Selecting from films that contain cadmium by surface energy

Which of 12 films that contain cadmium has a surface energy of 0.45 J/m², to within 0.01 J/m²? Each candidate is calculated in turn with r2SCAN in VASP. For reference, the table below lists the mean nearest-neighbour distance of every candidate from previous calculations.

| candidate | crystal structure | film | mean nearest-neighbour distance (Å) |
|---|---|---|---|
| BeCd4Te3Se2(010) | Cm | 8.6 Å | 2.53 |
| Mg2Cd3Te5(11-20) | R3m | 4.6 Å | 2.74 |
| CdGeO3(11-20) | R-3c | 5.3 Å | 1.92 |
| Cd4HgS5(11-20) | R3m | 6.2 Å | 2.49 |
| Cd3SeS2(110) | Cmc2_1 | 12.6 Å | 2.53 |
| CdZnS2(110) | I-42d | 6.0 Å | 2.33 |
| CdSeO4(100) | Pmn2_1 | 13.1 Å | 1.75 |
| CdSiSbN(11-20) | P3m1 | 9.8 Å | 2.03 |
| V2CdO6(010) | C2/m | 5.4 Å | 1.74 |
| ZnCd2Te2Se(010) | Imm2 | 6.6 Å | 2.64 |
| CdPbSeS(11-20) | R3m | 6.1 Å | 2.58 |
| Na4ZnCdS4(001) | I222 | 10.9 Å | 2.56 |

Among films that contain cadmium, a larger mean nearest-neighbour distance has mostly gone with a lower surface energy in earlier results. The search uses this to pick the next candidate. CdZnS2(110) is tried first and gives 0.53 J/m². Since this lies above the target, the next candidate is BeCd4Te3Se2(010), with a larger mean nearest-neighbour distance of 2.53 Å. It gives 0.28 J/m². A straight line through the last two results puts the target at a mean nearest-neighbour distance of about 2.39 Å. Of the candidates left, Cd4HgS5(11-20) comes nearest (2.49 Å), and it gives 0.45 J/m². That matches the target of 0.45 J/m², and the search stops after three runs.